The task: find the pressure at which H4SeC7 (Pbca) has a minimum direct gap of 2.384 eV, give or take 0.020 eV. Each trial is an r2SCAN+rVV10 calculation run in the unnamed code. For this exercise, a calculation can be done at 0, 1, 2 and 4 GPa, but not in between or beyond these values.

As a starting point we take 0 GPa, which gives 2.683 eV. We began at one end of the range and got a value above the target. The search can only continue in one direction now. Trying 1 GPa gives 2.520 eV. Drawing a straight line through the last two points, we expect the target near 1.8 GPa. We run the closest setting, 2 GPa, and get 2.397 eV. That is close enough to the target of 2.384 eV, and we can stop.